Locating a given formation energy among crystals that contain boron

Calculations with r2SCAN+rVV10 in VASP 6.6.1 are used to find, among 13 crystals that contain boron, one whose formation energy equals −0.7298 eV/atom within 0.0400 eV/atom. One candidate is calculated at a time. Earlier calculations give the following values of mean nearest-neighbour distance for the candidates.

| candidate | mean nearest-neighbour distance (Å) |
|---|---|
| MgB (P6_3/mmc) | 2.06 |
| B4P3N (Imm2) | 1.64 |
| B3PN2 (P-6m2) | 1.61 |
| GaBAsN (P-6m2) | 1.90 |
| InB2N3 (Fmm2) | 1.56 |
| AlBSbAs (P3m1) | 2.24 |
| AlB2N3 (P-3m1) | 1.59 |
| AlBBiAs (P3m1) | 2.26 |
| Al3B4N7 (Cm) | 1.52 |
| GaBP2 (P-3m1) | 2.19 |
| B4AsN3 (Amm2) | 1.55 |
| B3SbN2 (R32) | 1.59 |
| AlB3Sb2N2 (P3m1) | 1.98 |

The choice of candidate is guided by earlier results for crystals that contain boron: where the mean nearest-neighbour distance is larger, the formation energy is mostly higher as well.

1. Calculated first, B3PN2 has a formation energy of −0.1602 eV/atom.
2. The value is above the target. Next comes a crystal with a smaller mean nearest-neighbour distance: Al3B4N7, at 1.52 Å. Its result is −1.0973 eV/atom.
3. A linear estimate from the last two results places the target near a mean nearest-neighbour distance of 1.56 Å. The closest remaining candidate is InB2N3, at 1.56 Å, which yields −0.7173 eV/atom.

The result is close enough to −0.7298 eV/atom, so this is the crystal that was looked for. The search took three runs.